For NbVO5 (Cc), which share of O replaced by N gives a maximum gap near the Fermi level of 0.698 eV? A result within 0.070 eV counts. We find out with PBEsol in VASP. The calculations can be done at 0, 3.33, 5 and 10 %. No other settings are available.

We start at 3.33 %. The result is 1.005 eV. Too high. We do not yet know which way the setting should move. A second run at 5 % gives 0.882 eV. The value moved toward the target, but not all the way. The next setting is 10 %, further on. There we get 0.672 eV. The search ends here, after three runs, since this result meets the target within the tolerance. An interpolation between the runs puts exactly 0.698 eV at roughly 9.38 %.